The search covers 11 crystals that contain manganese and looks for a mean nearest-neighbour distance of 2.4930 Å, allowing 0.0200 Å. Candidates are calculated singly with PET-OMat-S, using UPET. The following table lists the known mean atomic mass of each candidate.

| candidate | structure | mean atomic mass (u) |
|---|---|---|
| MnCuF4 | Cmmm | 32.41 |
| MnFeNi3Pd3 | P4mm | 75.77 |
| MnFe2Co3 | P4/mmm | 57.24 |
| Mn2HgGe | Pmmm | 95.77 |
| Mn2CoRh | Heusler | 67.93 |
| MnAl2ReSi2 | P-4m2 | 58.55 |
| ZrMnC | I-4m2 | 52.72 |
| MnCdCoSi | P4mm | 63.59 |
| MnRhB2P2 | Pm | 40.24 |
| MnFeCo3Pt3 | P4mm | 109.10 |
| MnPtO4 | Cmmm | 52.34 |

Among crystals that contain manganese, earlier results show that those with a higher mean atomic mass mostly have a larger mean nearest-neighbour distance. This guides the choice of the next candidate.

The first candidate is MnCuF4, whose mean nearest-neighbour distance comes out as 2.0126 Å. With the last result too low, MnFeNi3Pd3 is chosen next for its higher mean atomic mass of 75.77 u. Its calculation gives 2.5660 Å. Drawing a straight line through the two most recent results places the target near a mean atomic mass of 70.05 u. The nearest remaining crystal is Mn2CoRh, at 67.93 u, which yields 2.5562 Å. With the last result too high, MnCdCoSi is chosen next for its lower mean atomic mass of 63.59 u. Its calculation gives 2.4792 Å. This crystal is therefore the one the search was looking for, and the search ends after four runs.